To find the strain along [010] under uniaxial stress that brings the volume per atom of B5P4N (Cm) to 10.332 Å³ (tolerance 0.010 Å³), we ran a series of PET-OMat-S calculations in UPET 0.3.1. Within this study, runs can be made at -3, -2, -1 and 0 % and at no other setting.

At -1 %, the initial calculation yields 10.418 Å³. At this stage the result was too high. It is known that stretching a crystal usually gives it more volume, so -2 % was chosen next, giving 10.336 Å³. Since this result is within the tolerance, no further runs were needed. In total, the search took two runs.